The task was to find, by calculation with PET-OMat-S in UPET 0.3.1, the thickness of a film with (11-20) faces at which Si2GeC (P6_3mc) has a mean nearest-neighbour distance of 2.0128 Å within 0.0040 Å. I should say that runs are possible at 3.4, 5.1, 6.9 and 8.6 Å and at nothing in between.

At 3.4 Å, the first calculation gave 1.9391 Å. Next comes 6.9 Å, with a result of 2.0011 Å. The reason for this choice is that the first run, at an end of the available settings, gave a value that was too low, which leaves only one side open.

That step went the right way but not far enough, so the next run was at 8.6 Å, further on. It gave 2.0152 Å. That meets the target within the tolerance, so there was no need to go further. In all, the search used three runs.